The aim is to find the pressure at which Ag3SbS3 (R3c) has a lattice parameter c of 9.6511 Å, within 0.0200 Å. The lattice parameter c is calculated with PET-OMat-S in UPET. Calculations are available only at 0, 0.5, 1, 1.5 and 2 GPa.

A first calculation at 1.5 GPa gives 9.3131 Å.
So far the value is too low. The next setting, 1 GPa, is chosen on the side indicated by the fact that pressure usually shortens the lattice parameters, and it gives 9.4192 Å.
A straight line through the two latest runs meets the target at roughly -0.09 GPa. The next run is therefore at 0 GPa, the nearest available setting, giving 9.6637 Å.
With this result inside the tolerance, the search is complete after three runs.